Problem: for LaAl2Ni (Cmmm), which biaxial strain in the (001) plane brings the volume per atom to 20.16 Å³ within 0.03 Å³? Each trial is a PBEsol calculation in Quantum ESPRESSO 7.5. The search is restricted to -0.75, 0, +0.75 and +1.5 %, since no other settings can be run.

Start at 0 %: the result is 19.82 Å³. Because stretching a crystal usually gives it more volume, a result that is too low calls for +1.5 % next. It gives 20.15 Å³. Close enough to 20.16 Å³, within the tolerance. Done.